# Which of the films that contain oxygen has the desired electron affinity?

Our goal is an electron affinity of 4.4 eV, within 0.2 eV, and the candidates are 10 films that contain oxygen. Each is calculated separately with HSE03 using the unnamed plane-wave code. Before these calculations, the crystal structures had been relaxed with a different method, namely PBEsol.

The table below lists, for each candidate, the band gap obtained in earlier calculations.

| candidate | crystal structure | film | band gap (eV) |
|---|---|---|---|
| ZnCdO2(11-20) | P3m1 | 8.4 Å | 1.93 |
| Sc2TiSiO7(010) | Cm | 13.0 Å | 5.37 |
| Y2Hf2O7(010) | C2/m | 9.4 Å | 4.76 |
| KLaTi2O6(100) | I-42m | 8.2 Å | 3.62 |
| TiO2(110) | – | 10 Å, O at the surface | 2.65 |
| AlBiO3(11-20) | R-3 | 10.1 Å | 3.57 |
| HfO2(100) | P4_2/nmc | 3.6 Å | 5.21 |
| Zn2CuGeO4(110) | – | 8 Å, Ge at the surface | 2.34 |
| Li2NbBiO6(11-20) | R-3 | 7.8 Å | 2.20 |
| TaAlO4(001) | C2/m | 6.1 Å | 5.76 |

Among films that contain oxygen, a larger band gap has mostly gone together with a smaller electron affinity in earlier results, and the search uses this to decide which candidate to try.

For the first candidate, Y2Hf2O7(010), the electron affinity is found to be 1.9 eV. Since the value lies below the target, we turn to a crystal with a smaller band gap, namely Zn2CuGeO4(110) with 2.34 eV, and obtain 3.7 eV. That result is too low, so a crystal with a smaller band gap comes next: ZnCdO2(11-20), whose band gap is 1.93 eV. It gives 4.5 eV. Because this result meets the target of 4.4 eV within the tolerance, this crystal is the one the search was after.